Adjusting the density of LaLuY2O6 (Cm) by varying the biaxial strain in the (100) plane

Our question concerns LaLuY2O6 (Cm): for which biaxial strain in the (100) plane is its density equal to 6.59 g/cm³, within a tolerance of 0.01 g/cm³? We answer it by calculation, using MACE 0.3.16 with MACE-MPA-0. Only the settings -0.75, 0, +0.75 and +1.5 % are available for the calculations.

The first run, at +0.75 %, gives 6.63 g/cm³. The current value is too high. From physics we expect the following: stretching a crystal usually lowers its density. Following this, we continue with +1.5 % and obtain 6.58 g/cm³. With this result the target is met within the tolerance. In total the search required two runs. An interpolation between the runs suggests that the value of exactly 6.59 g/cm³ corresponds to roughly +1.350 %.